Locating a specified bulk modulus among crystals that contain silicon

Objective: identify which of 15 crystals that contain silicon has a bulk modulus of 80.7 GPa, within 7.0 GPa. The bulk modulus is calculated with PET-MAD-S 1.6 in UPET 0.3.1, one candidate at a time. For each candidate, volume per atom is already available from earlier calculations:

```
candidate	structure	volume per atom (Å³)
Si3Ge	P3m1	20.77
ZrTiTa2Si3Ge	Pm	16.53
Si3SnC4	Pmm2	11.65
SrMgSi	P-6m2	27.94
Ru2SiGe	P-3m1	13.00
TiTaSi3Ge	C2	14.52
NbVSiC	R3m	12.76
SiPbP2	P3m1	27.73
HfVSi2	P2_1/m	14.97
ZrHfSi2	P2_1/m	17.31
MoSiC2	P6_3mc	11.54
Si9GePb2C12	P3m1	11.65
Si2Ge	Imma	20.97
Si4Ge7Sn	P3m1	22.87
TaSi5Ge4C2	Pm	16.32
```

For crystals that contain silicon, earlier results show that those with a larger volume per atom mostly have a lower bulk modulus. The next candidate is chosen on this basis.

The search starts with HfVSi2, which gives 159.8 GPa. The result is above the target, so the next candidate has a larger volume per atom: Si2Ge, at 20.97 Å³. It gives 80.9 GPa. This crystal meets the target of 80.7 GPa within tolerance. The search ends after two runs.